We sought to identify which of 12 crystals that contain sulfur has an effective hole mass of 0.686 mₑ, to within 0.020 mₑ, by calculating the effective hole mass of one candidate at a time with PBE+D3(BJ) in the unnamed plane-wave code.

The table below gives the minimum direct gap of every candidate as known from previous calculations.

| candidate | minimum direct gap (eV) |
|---|---|
| Sn4Se3S5 (Pm) | 0.90 |
| Sn3Se2S4 (P-3m1) | 0.92 |
| WMoS4 (P-6m2) | 1.54 |
| Zr2SeS3 (P3m1) | 1.01 |
| MoS2 (R3m) | 1.77 |
| Mo2TeS3 (Pmn2_1) | 1.11 |
| Ga3SeS2 (C2/m) | 1.21 |
| Al4TeSe2S (P3m1) | 1.35 |
| ScSbTe2S (R3m) | 1.09 |
| Hf4SeS7 (P3m1) | 0.89 |
| Ga8Se7S (Cm) | 0.88 |
| In3TeSeS (Cm) | 0.39 |

Among crystals that contain sulfur, earlier results show that a larger minimum direct gap generally goes with a larger effective hole mass. This trend guided the choice of candidates. The first candidate, Sn3Se2S4, gave an effective hole mass of 0.584 mₑ. Since the value was too low, ScSbTe2S was calculated next, its minimum direct gap of 1.09 eV being larger. The result was 0.230 mₑ. Contrary to the rule of thumb, the value for ScSbTe2S lies further from the target, so the minimum direct gap is not all that matters. The search was continued. To raise the value, a candidate with a larger minimum direct gap was selected. MoS2, with 1.77 eV, gave 0.686 mₑ. As the value lies within the tolerance, this is the crystal sought, found after three runs.